The task is to find the pressure at which WSiSn2O8 (R3m) has a density of 3.033 g/cm³, within 0.004 g/cm³. Calculations with r2SCAN in VASP provide the answer. Only the settings 0, 0.5, 1 and 2 GPa are available for runs.

A first calculation at 0 GPa gives 3.013 g/cm³. So far the result is too low. We know that pressure raises the density. This tells us which side to search, and the next run uses 0.5 GPa, which gives 3.035 g/cm³. With this result the search is complete. An interpolation between the runs puts exactly 3.033 g/cm³ at about 0.455 GPa.